### Solution: choosing among crystals that contain indium by Young's modulus

Here the candidates are 11 crystals that contain indium, and the target is a Young's modulus of 142 GPa within 10 GPa. We compute it with PBE in the unnamed code for one crystal at a time. Before starting, it helps to collect what earlier calculations tell us about the formation energy of each candidate:

```
candidate   structure  formation energy (eV/atom)
InSb             Cmcm                     -0.0058
GaInSbP           R3m                     -0.2079
YAlInN3            Cm                     -0.8467
TiIn2MoO6      P4/mmm                     -1.7664
YGaIn2O6        P-6m2                     -1.9928
AlIn3Sb4           Cm                     -0.1261
AlIn3Sb2P2         Cm                     -0.1885
V3InN4          Pm-3m                     -0.3181
Sc4AlInN6        C2/m                     -1.3329
In5Sb4As         Imm2                     -0.1351
GaIn4P5           R3m                     -0.2585
```

Among crystals that contain indium, a higher formation energy has so far mostly gone with a lower Young's modulus. This guides the choice of the next candidate.

1. We start with GaIn4P5 and obtain 85 GPa.
2. With the value too low, the next choice is YAlInN3, which has a lower formation energy of -0.8467 eV/atom and gives 139 GPa.

We have found the crystal we were looking for, after two runs.